Selecting among crystals of the Cu3Au type by maximum zone-centre phonon frequency without LO shift

The aim is to find, among 14 crystals of the Cu3Au type, one whose maximum zone-centre phonon frequency without LO shift equals 253 cm⁻¹ within 7 cm⁻¹. Candidates are calculated one at a time with r2SCAN, using GPAW. For each candidate, the volume per atom from earlier calculations is given below.

```
candidate	volume per atom (Å³)
GaIr3	14.26
ZrGa3	17.05
YPt3	17.24
YGa3	19.06
TiGa3	15.46
YPd3	17.22
LiAl3	16.04
NaZn3	17.18
ScGa3	16.97
Zn3Sn	17.64
YPb3	28.56
LiGa3	16.16
MgIn3	24.01
HgPt3	16.50
```

The choice of candidates follows a trend from earlier results for crystals of the Cu3Au type: a larger volume per atom mostly comes with a lower maximum zone-centre phonon frequency without LO shift.

YPb3 is calculated first and gives a maximum zone-centre phonon frequency without LO shift of 118 cm⁻¹.

Being below the target, the result calls for a smaller volume per atom. The next candidate, YGa3 at 19.06 Å³, gives 212 cm⁻¹.

The linear estimate from the last two results places the target near a volume per atom of 14.92 Å³. The closest remaining candidate is TiGa3, at 15.46 Å³, which yields 251 cm⁻¹.

The search is thus complete after three runs, with this crystal as the result.